For Cu2O (Pn-3m), the ionisation energy depends on the thickness of a film with (111) faces. Runs with PBEsol in the unnamed code are used to find where it equals 4.79 eV, within 0.02 eV. The settings open to calculation are 4.9, 7.3, 9.8 and 12.2 Å.

The search starts at 9.8 Å, where the value is 4.85 eV. The value exceeds the target. To learn the direction, we try 7.3 Å, which gives 4.87 eV. The last step went the wrong way. The next run is on the other side, at 12.2 Å, and gives 4.78 eV. This value is close enough to the target of 4.79 eV. No further run is needed.